The strain along [1-100] under uniaxial stress at which the density of TiSn3Se8 (P-3m1) equals 5.91 g/cm³ within 0.01 g/cm³ is sought. Calculations are carried out with PBE+D3(BJ) in VASP 6.6.1. Runs are possible at the following settings only: -2, -1, 0, +1 and +2 %.

The initial setting is 0 %, for which the calculation gives 5.87 g/cm³. So far the result is too low. It is known that stretching a crystal usually lowers its density. The search is therefore moved to -1 %, and 5.89 g/cm³ is obtained.

A linear estimate places the target at about -2.0 %. Since -2 % is the nearest setting available, the next run is made there, with a result of 5.91 g/cm³. The target is thereby met within the tolerance, so no further runs are made.